## Density of crystals that contain scandium: search for a target value

To find which of 10 crystals that contain scandium has a density of 6.6 g/cm³ within 0.1 g/cm³, candidates are calculated singly with PBEsol in the unnamed plane-wave code. The mean atomic mass is already known for each candidate:

```
candidate            mean atomic mass (u)
KScSn2O6 (P4/mmm)                   41.75
YSc2Ga2N5 (R-3m)                    38.83
Y7ScIn4N12 (I4/mmm)                 53.94
ScNi6C2S2 (Pm)                      44.11
YSc2In2N5 (Imm2)                    47.85
Sc2AlGa4InO12 (P1)                  35.13
ScGa3C3 (P-6m2)                     41.45
Sc3InN (Pm-3m)                      52.74
Li2ScInO4 (I-4m2)                   29.71
Sc4InN5 (R-3m)                      36.47
```

Earlier results for crystals that contain scandium show that those with a higher mean atomic mass mostly have a higher density. This trend guided the choice of candidates.

Sc3InN comes first and gives a density of 5.1 g/cm³.

Too low, so the search moves to a higher mean atomic mass. Y7ScIn4N12, with 53.94 u, gives 6.6 g/cm³.

This is the crystal sought. The search took two runs.